Aim: among 11 crystals that contain oxygen, find one with a band gap of 3.040 eV (tolerance 0.200 eV). Each candidate is calculated in turn with PBEsol, using Quantum ESPRESSO. From previous calculations, the mean nearest-neighbour distance of each candidate is as follows.

```
candidate  structure  mean nearest-neighbour distance (Å)
SiGeS3O           P1                                1.915
TaAlGe2O6      Fm-3m                                2.044
Pb4Sb2O       I4/mmm                                2.716
SrWO4         I4_1/a                                1.922
NaGa2CuO4      P-6m2                                1.956
KTlO2           R-3m                                2.416
ZrO2            C2/m                                2.002
LaO        rock salt                                2.544
Li3TaO4       I4/mmm                                2.000
Ba2LaNbO6      Fm-3m                                2.237
ZrSiO4         F-43m                                1.681
```

In earlier results for crystals that contain oxygen, a smaller band gap was mostly found together with a larger mean nearest-neighbour distance. This steers the choice. For ZrSiO4, taken first, the calculated band gap is 5.012 eV. Too high, so next a crystal with a larger mean nearest-neighbour distance: ZrO2 (mean nearest-neighbour distance 2.002 Å), which gives 4.417 eV. Result above target. Next candidate Ba2LaNbO6, whose mean nearest-neighbour distance of 2.237 Å is larger. It gives 3.105 eV. Match found: this is the crystal that was looked for. Search closed.